The pressure at which the band gap of BeS (zinc blende) reaches 2.83 eV, within 0.03 eV, is determined from calculations with PBE in the unnamed code. Runs are possible at -2, -1, 0, 0.9, 2.1, 4.5, 9, 15, 22.5 and 30 GPa only, and no other settings were considered.

The first calculation, at 30 GPa, gives 2.57 eV. A value that was too low was obtained at the extreme setting used first, so that only one side of the range was left to be searched. The calculation with 2.1 GPa gave 3.10 eV. Assuming a linear dependence between the last two points, the target would be reached at about 16.31 GPa. At 15 GPa, the nearest setting available, 2.83 eV is obtained. The result therefore agrees with the target of 2.83 eV within the tolerance, so no further runs were made. In total, three runs were required.